The band gap of crystals of space group P2_1/m and the choice of a candidate

Among 12 crystals of space group P2_1/m, a crystal is sought whose band gap is 1.29 eV, within 0.06 eV. Each candidate is calculated in turn with r2SCAN, using VASP. The crystal structures had been relaxed beforehand with a different method, r2SCAN+D3(BJ).

For all candidates the mean atomic mass is known in advance, as listed here.

| candidate | mean atomic mass (u) |
|---|---|
| Re2Te3Se | 139 |
| W2Te3Se | 138 |
| Ti2Te3Se | 93 |
| Sn2SeS3 | 69 |
| MoTe2 | 117 |
| PtSeS | 102 |
| MgSnO2 | 44 |
| Mo2TeSe2S | 85 |
| HfS3 | 69 |
| Sb4Te3S3 | 97 |
| Mo2Te3Se | 109 |
| SnSeS | 77 |

The choice is guided by earlier results for crystals of space group P2_1/m: in these, a higher mean atomic mass mostly accompanies a smaller band gap.

First, SnSeS is calculated, giving 1.06 eV. Since the result is too low, Sn2SeS3 is chosen next for its lower mean atomic mass of 69 u. The result is 1.25 eV. This crystal is the one sought, and the search ends here.